At what pressure does the lattice parameter a of TiN (rock salt) reach 4.264 Å, within 0.001 Å? Calculations with RPBE in VASP 6.6.1 answer this. The settings that can be computed are 0, 1.5, 3 and 4.5 GPa.

Starting at 4.5 GPa gives a value of 4.256 Å. So far the result is too low. Since pressure usually shortens the lattice parameters, the search moves to 3 GPa. The value there is 4.264 Å. The search ends here, after two runs. The result is within the tolerance.